The question is at which pressure the basal-plane Drude plasma energy of In (I4/mmm) comes to 10.96 eV, within 0.02 eV. It is settled by PBEsol calculations run in FLEUR MaX-R8.1. We can run at 0, 0.5, 1 and 2 GPa, nothing in between.

First run at 0 GPa gives 10.90 eV.

Since the first run was at the end of the range and already came out too low, the search can move in one direction only. 0.5 GPa gives 11.01 eV. The target of 10.96 eV is bracketed by 0 GPa and 0.5 GPa, adjacent settings whose results both fall outside the tolerance. The nearer one is 0.5 GPa (11.01 eV). By straight-line interpolation the target would be reached at about 0.27 GPa.